The question is at which pressure the elastic constant C11 of InAs (zinc blende) reaches 97.6 GPa, within 0.9 GPa. Calculations with PBEsol in VASP 6.6.1 answer it. Runs are available only at 0, 1.5, 3 and 4.5 GPa.

At 3 GPa, the first run gives 91.4 GPa. The value falls short of the target. With only one run the direction is unclear. At 0 GPa, the second run gives 78.5 GPa. A straight line through the last two runs reaches the target at about 4.4 GPa. The nearest available setting is 4.5 GPa. It gives 97.3 GPa. The search finished after three runs. The last result is within the tolerance.